# Finding the pressure for a target density of states near the Fermi level in WAsI (P-6m2)

We look for the pressure at which WAsI (P-6m2) has a density of states near the Fermi level of 0.73 states/eV per atom. A deviation of up to 0.01 states/eV per atom is accepted. The calculations use r2SCAN in VASP. All structures had already been relaxed with PBE+D3(BJ). This is a different method from the one used for the values. Runs can be carried out at 0, 1, 2 and 3 GPa and at no other settings.

The first setting tried is 1 GPa. The calculation gives 0.76 states/eV per atom.
The first value lies above the target. One run cannot tell which way to move. A second run at 3 GPa gives 0.70 states/eV per atom.
By a linear estimate, the target lies at about 2.0 GPa. We take the nearest available setting, 2 GPa. The result is 0.73 states/eV per atom.
That meets the target of 0.73 states/eV per atom. No further runs are needed.